Setting the formation energy of Si3N4 (P6_3/m) by varying the share of Si replaced by Ge

The target is a formation energy of −0.1689 eV/atom for Si3N4 (P6_3/m), with a tolerance of 0.0600 eV/atom. The setting to be varied is the share of Si replaced by Ge. All runs use r2SCAN in the unnamed code. The choice of setting is limited. A run can be made at 0, 33.3, 50, 83.3 and 100 % only.

The first run, at 83.3 %, gives −0.3397 eV/atom. The value is below the target. The direction to move is not yet known, so we try 33.3 %. The result is −0.9013 eV/atom. On a linear estimate, the target lies at about 99 %. The nearest setting we can use is 100 %. There the value is −0.1633 eV/atom. The target of −0.1689 eV/atom is thus met. The search required three runs.

All runs are collected in the following table. They appear in the order of calculation.

\begin{tabular}{lr}
\hline
share replaced (\%) & formation energy (eV/atom) \\
\hline
83.3 & -0.3397 \\
33.3 & -0.9013 \\
100 & -0.1633 \\
\hline
\end{tabular}